The search covers 13 crystals of space group I4/mmm. Target: a density of 3.133 g/cm³, within 0.500 g/cm³. Each candidate is calculated in turn, with PBEsol in VASP.

Below, each candidate appears with its known mean atomic mass.

```
candidate,mean atomic mass (u)
GaSb3,108.8
YNi2B2C,40.0
TiB3,20.1
CaSe,59.5
SrPd2As2,90.1
BaPd2As2,100.0
PbC2,77.1
Al2Ru,51.7
TiAl3,32.2
CaPd2As2,80.6
YPd2P2,72.7
Au,197.0
Ta4N3,109.4
```

Earlier results cover crystals of space group I4/mmm. In these, the density is mostly higher where the mean atomic mass is higher. The search uses this as a guide.

YPd2P2 is calculated first. It gives 7.530 g/cm³.

The result exceeds the target. So the search moves to a lower mean atomic mass, picking TiAl3 (32.2 u). The result is 3.430 g/cm³.

This is the crystal sought. The search ends.